For VPt2 (Immm), which thickness of a film with (001) faces gives a surface energy of 2.233 J/m²? Within 0.004 J/m² is close enough. Calculations with PET-MAD-S 1.6 in UPET 0.3.1 will tell. Bear in mind that the runs are limited to 4.2, 8.4, 12.6 and 16.8 Å.

To begin, we take 16.8 Å. This yields 2.149 J/m². Starting at an extreme setting gave a value that was too low. Only one direction is now open. The next run uses 8.4 Å and returns 2.159 J/m². Right direction, too small a step. The next run is at 4.2 Å, further on, and gives 2.231 J/m². The target is met, so the search finishes.